The task: find the pressure at which the volume per atom of Ge2SeS (R-3m) comes to 20.61 Å³, within 0.08 Å³. The runs use PBE in GPAW 26.7.0. The choice of settings is fixed. Calculations can be done at 0, 2, 4 and 6 GPa, and at no other values.

First try: 0 GPa. This gives 21.23 Å³. Here the result is too high. It is known that pressure lowers the volume per atom. Following this, we try 4 GPa. It yields 20.04 Å³. By a straight line through the last two points, the target lies at about 2.1 GPa. The run at 2 GPa, the nearest setting, gives 20.59 Å³. Close enough. The target of 20.61 Å³ is reached, and the search ends after three runs.